Our goal is a crystal with a minimum direct gap of 1.157 eV, allowing 0.100 eV either way. There are 12 crystals of space group Cmcm to choose from, and each calculation, done with r2SCAN in the unnamed plane-wave code, covers one of them.

Here is the formation energy of each candidate, taken from earlier calculations.

| candidate | formation energy (eV/atom) |
|---|---|
| YBiSeO2 | −2.209 |
| YGa2N3 | −0.633 |
| SrPtS2O | −1.183 |
| LiTaO3 | −2.751 |
| SrZnO2 | −2.319 |
| YAl2N3 | −1.262 |
| MgSiO3 | −2.823 |
| BiPS4 | −0.305 |
| CaCo2O4 | −1.798 |
| SrSnO3 | −2.416 |
| SrO2 | −2.039 |
| ThCuAgS3 | −1.190 |

For crystals of space group Cmcm, earlier results show the formation energy and the minimum direct gap mostly moving in opposite directions, so a higher formation energy suggests a smaller minimum direct gap. That guides our choice. The first candidate is SrZnO2. Its minimum direct gap comes out as 2.705 eV. Since the result exceeds the target, the next candidate has a higher formation energy. This is ThCuAgS3 (−1.190 eV/atom), which gives 2.089 eV. That's above the target. Next is YGa2N3, whose formation energy is higher at −0.633 eV/atom, and it gives 1.200 eV. This crystal fits the target, and the search is done.